Mean nearest-neighbour distance among crystals that contain bismuth

Out of 8 crystals that contain bismuth, which one has a mean nearest-neighbour distance of 2.7295 Å (within 0.0300 Å)? To find out, we calculated the mean nearest-neighbour distance for the candidates one after the other, using PET-OMAD-S in UPET 0.3.1. The table below lists the mean atomic mass of each candidate, which we already know.

```
candidate  structure  mean atomic mass (u)
YV2BiO8        I-4m2                  44.0
K2BiSbF12       Cmmm                  39.8
GeBi2S4        I-4m2                  88.4
Tl2BiSbS4       C2/m                 108.5
Nb2BiPS4       P-3m1                  69.3
CaCd2BiAs       P3m1                 109.8
Ag2Bi           R-3m                 141.6
La4BiSb3       Pm-3m                 141.2
```

Earlier results for crystals that contain bismuth show that those with a higher mean atomic mass mostly have a larger mean nearest-neighbour distance. We used this to guide which candidate to try.

1. For K2BiSbF12, our first candidate, we get a mean nearest-neighbour distance of 2.0440 Å.
2. That falls short of the target. Moving to a higher mean atomic mass, we tried GeBi2S4 at 88.4 u, which gives 2.7091 Å.

The result for GeBi2S4, 2.7091 Å, is within the tolerance, so GeBi2S4 is our answer. The search took two runs.